Which of 9 films with (11-20) faces comes to an electron affinity of 4.040 eV, give or take 0.060 eV? To find out, PW91 calculations in GPAW 26.7.0 are run for one candidate at a time. Structural relaxation was done separately, with r2SCAN, prior to the calculations reported here.

Earlier calculations have already provided the band gap of every candidate, summarised in the table that follows.

\begin{tabular}{lrrr}
\hline
candidate & crystal structure & film & band gap (eV) \\
\hline
HfSiC2(11-20) & P3m1 & 6.7 Å & 1.15 \\
InSb(11-20) & wurtzite & 7.0 Å & 0.77 \\
AlInSbP(11-20) & R3m & 4.3 Å & 1.74 \\
MgSe(11-20) & – & 8 Å, Se at the surface & 2.87 \\
B3SbAs2(11-20) & P3m1 & 7.0 Å & 0.38 \\
MgO(11-20) & wurtzite & 16.5 Å & 3.27 \\
GeSn2Te2Se(11-20) & P3m1 & 8.5 Å & 0.79 \\
Mg2SeS(11-20) & – & 8 Å, S at the surface & 3.04 \\
Mg2TeSe(11-20) & – & 8 Å, Te at the surface & 2.70 \\
\hline
\end{tabular}

Earlier results for films with (11-20) faces point to a tendency for the electron affinity to be smaller when the band gap is larger, and the search makes use of this.

The first candidate is AlInSbP(11-20), with a calculated electron affinity of 3.480 eV.

The value is too low, which points to a smaller band gap. The next choice, InSb(11-20) at 0.77 eV, yields 4.049 eV.

With this the result falls inside the tolerance, which identifies the crystal that was looked for.